Using VASP with PBE, I determine at which biaxial strain in the (10-10) plane the volume per atom of MgZn2O3 (P6_3mc) is 12.53 Å³, to within 0.02 Å³. I can run the calculations only at the following settings: 0, +1, +2 and +3 %.

My first calculation is at +3 %, with a result of 12.69 Å³. The last run left the value too high. Given that stretching a crystal usually gives it more volume, the next setting should be +2 %. With it I get 12.57 Å³. The last step went the right way, but not far enough. I go on to +1 % and obtain 12.45 Å³. No available setting meets the tolerance. The target of 12.53 Å³ lies between the results for +1 % and +2 %, which are neighbouring settings, but neither result is close enough. The closer of the two is +2 %, at 12.57 Å³. A straight line between the two results reaches 12.53 Å³ at about +1.7 %.